# Finding the share of F replaced by O at which MgF2 (rutile) reaches a given gap between filled and empty levels

Exercise: at which share of F replaced by O does the gap between filled and empty levels of MgF2 (rutile) reach 10.6 eV, within 0.3 eV? We answer this with HISS calculations in the unnamed code. Before the calculations, each structure was relaxed using HSE06. Consider only 0, 3.12, 6.25 and 12.5 %, since runs at any other setting are not possible here.

We begin at 3.12 % and obtain 6.1 eV. This is too low. One run does not show which direction raises the value, so a second run is made at 12.5 %. It gives 5.6 eV. The value moved away from the target, so we turn to 0 % on the other side. The result is 10.7 eV. This lies within the tolerance, and the search ends. Interpolated between the runs, the setting for exactly 10.6 eV is about 0.07 %.